# Locating a crystal with a given minimum direct gap among crystals of space group P6_3/mmc

In this exercise, the minimum direct gap of 11 crystals of space group P6_3/mmc is calculated one candidate at a time, using r2SCAN+D3(BJ)-ATM in the unnamed plane-wave code, until one comes within 0.06 eV of 1.57 eV.

Earlier calculations give the mean nearest-neighbour distance of each candidate, as listed in the table below.

```
candidate  mean nearest-neighbour distance (Å)
InTe                                      2.82
GaS                                       2.33
RbScO2                                    2.24
GaTe                                      2.55
AlCuSe2                                   2.32
GaCuO2                                    1.88
LiO                                       1.78
LiNbO2                                    2.11
WSe2                                      2.53
WO2                                       2.03
CuScO2                                    1.89
```

Previous work on crystals of space group P6_3/mmc shows that a larger mean nearest-neighbour distance mostly comes with a smaller minimum direct gap, which gives us a sensible order in which to try the candidates.

The first candidate is CuScO2, whose minimum direct gap comes out at 2.57 eV. This is too high, so the next candidate should have a larger mean nearest-neighbour distance: WSe2, with 2.53 Å. It gives 1.60 eV. The target of 1.57 eV is met within the tolerance, so this is the crystal we wanted.